Our question is which of 13 crystals of four elements has an effective electron mass equal to 0.74 mₑ, within a tolerance of 0.03 mₑ. We answer it by calculating one candidate at a time, with PW91 in SIESTA. These calculations start from crystal structures that had been relaxed with PBE.

For each candidate, the minimum direct gap is known from earlier calculations and is shown below.

\begin{tabular}{lr}
\hline
candidate & minimum direct gap (eV) \\
\hline
Al3Ga2Sb3As2 (Cm) & 0.41 \\
SrLi4Se2Br2 (P4/mmm) & 2.73 \\
CaHfAl2O6 (Imm2) & 4.15 \\
Pb4BiSb3O14 (R-3m) & 1.24 \\
TaNbAg2O6 (C2/c) & 2.28 \\
SrSnBi2O6 (R32) & 0.70 \\
SrLu2SnO6 (R32) & 0.98 \\
Y3Sc2InN6 (P3m1) & 1.04 \\
Ca2TiSiO6 (P4/mmm) & 2.28 \\
MgSc6HfO12 (C2) & 4.03 \\
Sc5AlIn2N8 (P3m1) & 1.57 \\
ZnSn2PbO6 (Cm) & 2.00 \\
Si4BiSb3O14 (R-3m) & 2.42 \\
\hline
\end{tabular}

Among crystals of four elements, a larger minimum direct gap has mostly gone together with a larger effective electron mass in earlier results. This helps us decide which candidate to try next.

Our starting candidate is Al3Ga2Sb3As2, whose effective electron mass is found to be 0.05 mₑ.

Since the value is too low, the next candidate should have a larger minimum direct gap. We take Si4BiSb3O14 (2.42 eV) and find 0.39 mₑ.

We are below the target, so we look for a larger minimum direct gap. The choice falls on CaHfAl2O6, with 4.15 eV, which gives 1.15 mₑ.

Because this is too high, the next run is for SrLi4Se2Br2, a crystal with a smaller minimum direct gap (2.73 eV). It yields 0.62 mₑ.

This is too low, so we next choose a crystal with a larger minimum direct gap: MgSc6HfO12, whose minimum direct gap is 4.03 eV. It gives 0.80 mₑ.

At this point the search has no crystal to propose. With 0.74 mₑ as the goal, the results so far and the rule we followed indicate a minimum direct gap between 2.73 eV and 4.03 eV for the wanted crystal. None of the remaining candidates has a value in that range. For reference, the closest result was that of MgSc6HfO12, at 0.80 mₑ.